Which of 14 crystals of space group I4_1/amd has an elastic constant C44 of 225.6 GPa, within 7.0 GPa? The elastic constant C44 is calculated for one candidate at a time with PBEsol in the unnamed plane-wave code.

Earlier calculations give the following formation energies for the candidates.

```
candidate  formation energy (eV/atom)
ZrGeO4                         −2.616
HfCuN2                         −0.750
PaYO4                          −3.803
MoB                            −0.568
Sc2N                           −1.356
TaB2                           −0.705
TiNbC2                         −0.820
ThGeO4                         −2.838
ThSi2                          −0.676
HfCdN2                         −0.797
ThSiO4                         −3.419
TiSiS4                         −0.861
TiB                            −0.865
WB                             −0.430
```

The choice is guided by earlier results for crystals of space group I4_1/amd, in which the elastic constant C44 is mostly higher where the formation energy is higher.

1. For HfCdN2, the first candidate, the elastic constant C44 comes out as 100.7 GPa.
2. To raise the result, WB, with a higher formation energy of −0.430 eV/atom, is calculated next: 241.2 GPa.
3. A straight line through the last two results puts the target at a formation energy of about −0.471 eV/atom. Of those left, MoB comes nearest (−0.568 eV/atom) and gives 228.8 GPa.

The search ends here, as this crystal fulfils the requirement.